A minimum direct gap of 1.059 eV, within 0.200 eV, was sought among 10 crystals with the zinc-blende structure by calculating one candidate at a time with r2SCAN+D3(BJ) in the unnamed plane-wave code. The mean atomic mass of each candidate is already known and is listed below.

\begin{tabular}{lr}
\hline
candidate & mean atomic mass (u) \\
\hline
ZnSe & 72.18 \\
SiC & 20.05 \\
GaP & 50.35 \\
BAs & 42.87 \\
InP & 72.90 \\
ZnS & 48.72 \\
AlP & 28.98 \\
InAs & 94.87 \\
AlAs & 50.95 \\
BN & 12.41 \\
\hline
\end{tabular}

The selection was guided by earlier results for crystals with the zinc-blende structure, in which a higher mean atomic mass is mostly accompanied by a smaller minimum direct gap.

First, InAs was calculated, yielding a minimum direct gap of 0.163 eV.

Too low a result led to the choice of a crystal with a lower mean atomic mass, namely InP (72.90 u), which yielded 1.107 eV.

With this, the sought crystal was found after two runs in total.